The task is to find out at which biaxial strain in the (0001) plane the in-plane stress of MgZn3O4 (P3m1) equals -1.871 GPa, within 0.300 GPa, using calculations with PBEsol in VASP 6.6.1. One practical point before we go on: calculations can be done only at -1.6, -0.8, +0.8 and +1.6 %.

We start at -1.6 % and get -3.496 GPa. So far the value is too low. Here some physics helps: more stretching needs more tensile stress. Following that, we try +0.8 % and get 1.676 GPa. The linear estimate from the last two runs is about -0.85 %. The closest setting we can use is -0.8 %, which gives -1.711 GPa. That is close enough to the target of -1.871 GPa, so the search stops here after three runs.

Below you will find all of the runs above, listed in the order in which they were done.

```json
[
  {"strain (%)": -1.6, "in-plane stress (GPa)": -3.496},
  {"strain (%)": 0.8, "in-plane stress (GPa)": 1.676},
  {"strain (%)": -0.8, "in-plane stress (GPa)": -1.711}
]
```